# Setting the density of NiPtSi2 (Pm) through the share of Ni replaced by Pd

Runs with PBEsol in VASP are to find the share of Ni replaced by Pd at which the density of NiPtSi2 (Pm) is 9.83 g/cm³, within 0.03 g/cm³. The settings are limited to 0, 25, 50, 75 and 100 %.

First run at 25 %: 9.73 g/cm³.

Too low, and the direction is not yet known, so a second run at 0 %: 9.58 g/cm³.

By a linear estimate the target lies at about 42 %. Next run at 50 %, the nearest setting: 9.84 g/cm³.

That meets the target of 9.83 g/cm³ within tolerance after three runs. Search complete.

All runs above are tabulated here in order of execution.

| share replaced (%) | density (g/cm³) |
|---|---|
| 25 | 9.73 |
| 0 | 9.58 |
| 50 | 9.84 |